The biaxial strain in the (001) plane at which RuO2 (rutile) reaches a given volume per atom

This part of the data set asks at which biaxial strain in the (001) plane the volume per atom of RuO2 (rutile) reaches 10.332 Å³, within 0.020 Å³. The answer comes from calculations with LDA in VASP 6.6.1. The data set contains runs for 0, +1, +2 and +3 %, and for no other settings.

At 0 %, the first calculation gives 10.080 Å³. At this point the value is too low. The search continues on the side given by the fact that stretching a crystal usually gives it more volume, which leads to +2 % and a result of 10.322 Å³. This is within the tolerance, and the search ends after two runs.